GFN1-xTB calculations in tblite are used to find the pressure that gives BP (wurtzite) a lattice parameter c of 5.284 Å. A result within 0.007 Å counts as a match. Calculations can be run at 0, 2, 4 and 8 GPa and at no other settings.

The search starts at 0 GPa. The result there is 5.336 Å.

The value so far is too high. It is known that pressure usually shortens the lattice parameters. The next setting is therefore 2 GPa. It gives 5.315 Å.

A linear estimate from the last two runs puts the target near 5.0 GPa. The run is made at 4 GPa, the closest available setting. The result is 5.297 Å.

The last step went the right way but not far enough. The next run is at 8 GPa, further on. It gives 5.261 Å.

The results for 4 GPa and 8 GPa lie on either side of 5.284 Å. These two settings are neighbours, so nothing lies between them. Neither is close enough. 4 GPa comes closest, with 5.297 Å. Interpolating in a straight line gives about 5.4 GPa.